**Tuning the density of LuH2 (fluorite) by share of Lu replaced by Ti**

For LuH2 (fluorite), the density should reach 6.1 g/cm³, give or take 0.3 g/cm³. The setting varied is the share of Lu replaced by Ti, and each run uses PBEsol in VASP 6.6.1. Runs are available only at the following settings: 0, 25, 50, 75 and 100 %.

Starting at 50 %, the calculation gives 7.4 g/cm³. The value is above the target, and a single run cannot tell the direction. A second run at 25 % gives 8.6 g/cm³. From a straight line through the two latest results, the target should be reached at roughly 77 %. At 75 %, the nearest setting available, the result is 5.9 g/cm³. The result lies within the tolerance, and the search is finished.